## Finding a target density among crystals that contain lithium

We calculate the density of 11 crystals that contain lithium one by one with PBE+D3 in VASP until one lands within 0.10 g/cm³ of 5.05 g/cm³. The mean atomic mass is known beforehand for each candidate:

| candidate | structure | mean atomic mass (u) |
|---|---|---|
| SrLi | CsCl type | 47.28 |
| LiAlPI | P6_3mc | 47.95 |
| LiC | Immm | 9.48 |
| Ca4Li2ZnCd | R-3m | 44.00 |
| Li2GePbS4 | I-4 | 52.74 |
| LiF | rock salt | 12.97 |
| LiSbSe2 | R-3m | 71.66 |
| Li3Pb | Fm-3m | 57.00 |
| LiAsSe2 | P4/mmm | 59.95 |
| Li2Mg3Au | P-3m1 | 47.29 |
| Li3P | P6_3/mmc | 12.95 |

Earlier results show a trend within crystals that contain lithium. A higher mean atomic mass mostly comes with a higher density, which points to the next candidate.

The first calculation, for Li3P, returns a density of 1.55 g/cm³.

Too low. The next choice is LiAsSe2, with a higher mean atomic mass of 59.95 u, and it returns 5.08 g/cm³.

This crystal fits the target of 5.05 g/cm³, and the search stops here.